Finding the pressure at which NiSi2 (fluorite) reaches a given change in volume per atom

At which pressure does NiSi2 (fluorite) have a change in volume per atom of -6.261 %, within 0.400 %? The calculations below, done with PBEsol in the unnamed plane-wave code, answer this. The setup allows runs at 5, 10, 15 and 20 GPa and at no other settings.

At 15 GPa, the first run gives -7.552 %.

That is too low, and one run does not show which way to go, so the second run is at 10 GPa. It gives -5.356 %. Between the neighbouring settings 10 GPa and 15 GPa, the result crosses -6.261 %, but neither one is within the tolerance. So no available setting meets the target. The closest result is -5.356 %, from 10 GPa. Linear interpolation puts -6.261 % at about 12.1 GPa.